### The electron affinity of SiC (wurtzite) as a function of thickness of a hydrogen-capped film with (10-10) faces

At which thickness of a hydrogen-capped film with (10-10) faces does the electron affinity of SiC (wurtzite) reach 2.28 eV, within 0.03 eV? We answered this with calculations using PBE in SIESTA 5.4.2. The available runs are restricted to 5.4, 8, 10.7 and 13.4 Å, and intermediate settings were not computed.

The search began at 10.7 Å, where the value is 2.16 eV. Since the value is too low and one run cannot tell which way to go, we checked 13.4 Å as well and found 2.28 eV. The target, 2.28 eV, is thus reached within the tolerance after two runs, and the search ends.